# Finding a crystal with a chosen lattice parameter a among crystals of space group C2/m that contain platinum

MEAM calculations in LAMMPS 22 Jul 2025, one candidate at a time, are used to find which of 9 crystals of space group C2/m that contain platinum has a lattice parameter a of 8.8509 Å to within 0.1000 Å.

Already available for all candidates is the mean atomic mass:

| candidate | mean atomic mass (u) |
|---|---|
| Ni6Pt | 78.2 |
| Cu5Pt | 85.5 |
| CoPt | 127.0 |
| Ni4Pt3 | 117.1 |
| CuPt | 129.3 |
| Cu3Pt | 96.4 |
| Ni5Pt | 81.4 |
| Cu6Pt | 82.3 |
| NiPt | 126.9 |

In earlier results for crystals of space group C2/m that contain platinum, mean atomic mass and lattice parameter a mostly move in opposite directions: a higher mean atomic mass goes with a smaller lattice parameter a. The next candidate is chosen on that basis.

First candidate: Ni6Pt, lattice parameter an 11.1940 Å. To bring the value down, Ni4Pt3 is chosen for its higher mean atomic mass (117.1 u). Result: 11.2345 Å. Ni4Pt3 does not follow the trend in mean atomic mass and moves away from the target. Proceeding with the remaining candidates. To bring the value down, CuPt is chosen for its higher mean atomic mass (129.3 u). Result: 8.4964 Å. Drawing a straight line through the last two results gives about 127.7 u for the mean atomic mass. Of those left, CoPt (127.0 u) is nearest: 8.8649 Å. This crystal matches the target within the tolerance, which ends the search after four runs.